For ZrNbO4 (P4/mmm), the strain along [001] under uniaxial stress that gives a density of 6.33 g/cm³ within 0.01 g/cm³ is determined with PBE, using the unnamed plane-wave code. The available settings are limited to 0, +0.8, +1.6 and +2.4 %.

The first run, at 0 %, gives 6.37 g/cm³.
The value obtained so far is too high. Since stretching a crystal usually lowers its density, +1.6 % was run next, and 6.31 g/cm³ was obtained.
A straight line through the last two runs reaches the target at about +1.07 %. The nearest available setting, +0.8 %, gives 6.34 g/cm³.
The target of 6.33 g/cm³ is thereby met within the tolerance. No further runs are needed.